I look for the biaxial strain in the (100) plane that gives In2Si2O7 (C2/m) a minimum direct gap of 2.450 eV, within 0.010 eV. Method: PBE, run in GPAW. Runs are possible at 0, +0.75, +1.5 and +2.25 % only.

I begin with 0 % and get 2.715 eV. Since the first run sat at an extreme setting and gave too high a value, only one direction is left to search. The next run used +0.75 %. It gave 2.638 eV. From a straight line through the last two runs: about +2.58 %. Next run at +2.25 %, the closest I can use. Result: 2.455 eV. This is close enough to 2.450 eV. The search ends after three runs.

All runs described above are listed below in the order I made them.

```
strain (%)	minimum direct gap (eV)
0	2.715
0.75	2.638
2.25	2.455
```